This search covers 9 crystals that contain bromine. The target band gap is 2.625 eV, within 0.050 eV. Candidates are calculated one after the other with PBE+D3(BJ) in VASP. These calculations start from structures relaxed with another method, r2SCAN. Each candidate's mean atomic mass is already available:

| candidate | mean atomic mass (u) |
|---|---|
| Cs2Pb2I5Br (I4/mmm) | 139 |
| CdSbS2Br (C2/m) | 76 |
| CsPbI2Br (P4/mmm) | 135 |
| CsPbBr3 (cubic perovskite) | 116 |
| Cs2Pb2IBr5 (I4/mmm) | 121 |
| Te6Br2O11 (Cmcm) | 58 |
| InCdS2Br (C2/m) | 74 |
| H4BrN (P-43m) | 16 |
| CdBiS2Br (C2/m) | 93 |

Earlier results for crystals that contain bromine show a trend. Those with a higher mean atomic mass mostly have a smaller band gap. This guides the choice of candidates.

The search starts with InCdS2Br. Result: 1.436 eV.

This is too low. The next choice is H4BrN, whose mean atomic mass is lower, at 16 u. It gives 4.193 eV.

A straight line through the last two results puts the target at a mean atomic mass of about 49 u. Closest among those left is Te6Br2O11 (58 u), which gives 2.641 eV.

This crystal meets the target. The search is complete.